Calculations with PBE, performed in Quantum ESPRESSO 7.5, are used to determine the biaxial strain in the (100) plane at which BaCoSO (Cmcm) attains a strain normal to the plane of 1.307 %, within 0.100 %. Runs are restricted to the settings -2, -1, +1 and +2 %.

At -1 %, the first run yields 0.665 %. At this stage the result was too low. It is known that a crystal that is stretched in a plane usually gets thinner across it. Accordingly, the search moved to -2 %, where the calculated value was 1.355 %. As this is within the tolerance of the target value, no further runs were made. The search required two runs.